**Searching among crystals of space group Cmmm that contain ruthenium for a wanted longitudinal speed of sound**

We search 15 crystals of space group Cmmm that contain ruthenium for a longitudinal speed of sound of 5.51 km/s, within 0.07 km/s, running PET-OMat-S in UPET 0.3.1 for one candidate at a time.

The mean atomic mass of each candidate is already known and listed below:

| candidate | mean atomic mass (u) |
|---|---|
| Co3RuSi8 | 41.9 |
| Al4NiPt2Ru | 82.2 |
| NiPtRu2 | 114.0 |
| CoRu | 80.0 |
| Cu3Ru | 72.9 |
| Al6Co2NiRu3 | 53.5 |
| NbRuO4 | 43.0 |
| Ta3RuO8 | 64.3 |
| Al3PtRu2 | 79.7 |
| Al3Ni2Ru | 49.9 |
| Al3CuRu2 | 57.8 |
| RuSiS4 | 42.9 |
| Ag2Ir3Ru5 | 129.8 |
| Mn3Co2RuGe6 | 68.3 |
| NiIr2RuSi8 | 64.1 |

We choose candidates with one rule in mind: in earlier results for crystals of space group Cmmm that contain ruthenium, those with a higher mean atomic mass mostly had a lower longitudinal speed of sound.

Candidate one: NbRuO4. Result: 7.19 km/s. That result is too high, so a crystal with a higher mean atomic mass comes next: NiPtRu2, whose mean atomic mass is 114.0 u. It gives 5.51 km/s. This is the crystal we were looking for, so the search ends here.